The pressure at which the basal-plane phonon-limited hole mobility at 300 K of BN (R3m) equals 180 cm²/(V s), to within 1 cm²/(V s), is found by calculations in VASP with r2SCAN+rVV10. The mobility also draws on other calculations: HSE06 bands from VASP, and GGA electron–phonon couplings from Quantum ESPRESSO. The set of settings for which results can be obtained is limited to 0, 1.5, 3 and 4.5 GPa.

At 3 GPa, the first run yields 187 cm²/(V s). The value lies above the target. With only one run, the direction is unknown, so 0 GPa is tried next. It yields 203 cm²/(V s).

The linear estimate from the last two runs is about 4.3 GPa. The next run is at the nearest setting, 4.5 GPa, and gives 180 cm²/(V s). This meets the target 180 cm²/(V s) within the tolerance. The search ends, having taken three runs.

The following table gives all runs in chronological order.

<table>
<tr><th>pressure (GPa)</th><th>basal-plane phonon-limited hole mobility at 300 K (cm²/(V s))</th></tr>
<tr><td>3</td><td>187</td></tr>
<tr><td>0</td><td>203</td></tr>
<tr><td>4.5</td><td>180</td></tr>
</table>